# Screening crystals of four elements for a chosen minimum direct gap

I go through 12 crystals of four elements one by one, calculating the minimum direct gap with PBEsol+D3(BJ) in GPAW, until one is within 0.1 eV of 1.5 eV. Before these calculations I had relaxed all crystal structures with r2SCAN+D3(BJ). The mean atomic mass is already known for every candidate:

| candidate | structure | mean atomic mass (u) |
|---|---|---|
| Bi5SbTe5Se4 | P3m1 | 141.4 |
| H4CSN2 | Pnma | 9.5 |
| Al8Te2Se3S3 | Cm | 50.3 |
| Sn2AsPCl2 | Pm | 69.0 |
| Bi3SbTe4S2 | Cm | 132.3 |
| Ga4TeSeS2 | Cm | 68.7 |
| Li2MgCdF6 | P4/mmm | 26.5 |
| LiBiSCl2 | Cmcm | 63.8 |
| BiSbTe2Se | Cm | 133.0 |
| GeSnBi4Se8 | Cm | 118.5 |
| AlB4P2N3 | Cm | 17.4 |
| Bi5AsTe5Se4 | P3m1 | 138.2 |

In earlier results for crystals of four elements, mean atomic masses and minimum direct gaps mostly move in opposite directions, a higher mean atomic mass with a smaller minimum direct gap. That guides which candidate I try.

Run 1 is Bi3SbTe4S2, giving 0.3 eV.

The result is too low. Next is Sn2AsPCl2, with a mean atomic mass of 69.0 u, which is lower. It gives 1.5 eV.

It matches 1.5 eV within the tolerance, so this is the crystal I wanted.